**Finding a target band gap in films with (110) faces**

Which of 9 films with (110) faces has a band gap of 1.252 eV, within 0.100 eV? We calculate the band gap one candidate at a time with PBEsol in Quantum ESPRESSO. We already have the mean nearest-neighbour distance of every candidate from earlier calculations. The table shows them.

| candidate | crystal structure | film | mean nearest-neighbour distance (Å) |
|---|---|---|---|
| AlCu(110) | P4/mmm | 11.8 Å | 2.5556 |
| Zn2PdPt(110) | Pmmm | 8.7 Å | 2.5943 |
| Al2NiCu(110) | P4/mmm | 4.1 Å | 2.4636 |
| AlN(110) | zinc blende | 9.3 Å | 1.8478 |
| Sc4GaN5(110) | C2/m | 5.9 Å | 1.9946 |
| Hf2NiRu(110) | P4/mmm | 6.7 Å | 2.6660 |
| HfTiO4(110) | Pmc2_1 | 7.1 Å | 1.8640 |
| Li3Al3Cl2F10(110) | – | 9 Å, Cl at the surface | 1.7721 |
| GaAgTe2(110) | I-42d | 4.5 Å | 2.5834 |

Earlier results show a trend for films with (110) faces. A larger mean nearest-neighbour distance usually comes with a smaller band gap. We choose candidates with this in mind. First candidate: Hf2NiRu(110), with 0.000 eV. This is too low, so we pick a crystal with a smaller mean nearest-neighbour distance: Al2NiCu(110), at 2.4636 Å. It gives 0.000 eV. The value is below the target. We move to a smaller mean nearest-neighbour distance and try Sc4GaN5(110) (1.9946 Å), which gives 1.090 eV. A straight line through the last two results puts the target at a mean nearest-neighbour distance of about 1.9249 Å. Of the remaining crystals, HfTiO4(110) comes nearest (1.8640 Å). It gives 3.566 eV. The search ends without a match. The results so far and the search rule point to a mean nearest-neighbour distance between 1.8640 Å and 1.9946 Å. No untried candidate lies in that range. The closest result was for Sc4GaN5(110), at 1.090 eV.